This entry searches 11 crystals that contain tin for one with a transverse speed of sound of 3.042 km/s, within 0.100 km/s. Each candidate is calculated in turn with HSE06 in the unnamed code.

The table below lists the mean nearest-neighbour distance of each candidate, taken from earlier calculations.

```
candidate      structure  mean nearest-neighbour distance (Å)
Zn2Sn       antifluorite                                2.777
NiCuPd4Sn2          Pmmm                                2.700
SnO2               I-42d                                1.932
NiPt2Sn           P4/mmm                                2.765
CoSn              P6/mmm                                2.570
HfSnO4              Cmmm                                2.067
Si2Ge3SnN8            Pm                                1.785
SiGe4SnN8             Pm                                1.817
InNiSn            I4/mmm                                2.695
VSnO4               Cmmm                                1.936
IrSn              P6/mmm                                2.719
```

In earlier results for crystals that contain tin, the ones with a larger mean nearest-neighbour distance mostly had a lower transverse speed of sound. This serves as a guide for the search. The first crystal calculated is NiPt2Sn. Its transverse speed of sound is 2.288 km/s. That is below the target. Next comes CoSn, with a smaller mean nearest-neighbour distance of 2.570 Å, and it gives 3.109 km/s. The result falls within the tolerance, so this crystal is the answer and no more candidates need checking.